Among 9 crystals of three elements, we look for one whose minimum direct gap comes to 1.06 eV, with a tolerance of 0.10 eV. We compute the minimum direct gap candidate by candidate, using PBEsol+D3(BJ) in GPAW. For the geometry, we rely on a prior relaxation with PBEsol.

The following table gives the mean atomic mass for each candidate, which is known before the search.

| candidate | structure | mean atomic mass (u) |
|---|---|---|
| B3Sb2As | Imm2 | 58.48 |
| Al2CdSe4 | I-4 | 68.89 |
| Li2PbO3 | Cmc2_1 | 44.85 |
| GaCuO2 | P6_3/mmc | 41.32 |
| SrCaH4 | Pmn2_1 | 21.96 |
| Si2CO6 | C2 | 18.24 |
| Zn4Te3Se | P-4m2 | 90.41 |
| Ba4As2O | I4/mmm | 102.17 |
| CaTeO4 | I4_1/a | 38.61 |

Among crystals of three elements, a higher mean atomic mass mostly goes with a smaller minimum direct gap, according to earlier results. This guides which candidate I pick next.

We start with Si2CO6, whose minimum direct gap comes out at 6.34 eV. To bring the result down, we look for a crystal with a higher mean atomic mass. Ba4As2O, at 102.17 u, gives 0.56 eV. A straight line through the last two results places the target at a mean atomic mass of about 94.91 u. Of the remaining candidates, Zn4Te3Se comes closest (90.41 u), and it gives 1.07 eV. That is close enough to 1.06 eV, and the search ends with this crystal.